For KBrO3 (R3m), the thickness of a film with (11-20) faces is sought at which the minimum direct gap equals 3.81 eV to within 0.02 eV. The runs are done with PBEsol in the unnamed code. The available settings are limited to 8.9, 11.8, 14.8 and 17.8 Å.

Starting at 14.8 Å gives a value of 3.88 eV.

Too high, but the direction is not yet known, so the next run is at 11.8 Å. It gives 4.01 eV.

The value moved away from the target. A run at 17.8 Å, in the opposite direction, gives 3.81 eV.

The target is reached at 17.8 Å, with 3.81 eV. In total, three runs were needed.